At which number of layers does the band gap of SnS2 (P6_3mc) come to 1.429 eV, within 0.020 eV? PBE+D3 calculations in CP2K were used to find out. All calculations used structures previously relaxed at the PBE+D3(BJ) level. The available runs covered 1, 2, 3 and 5 layers, and nothing in between or beyond.

A first calculation at 3 layers returned 1.282 eV. The first value was below the target. A probe at 1 layer was made next and yielded 1.554 eV. A run at 2 layers, between 1 layer and 3 layers, was made next because the target lay between their results. It gave 1.427 eV. The result met the target of 1.429 eV within the tolerance, so no further runs were made.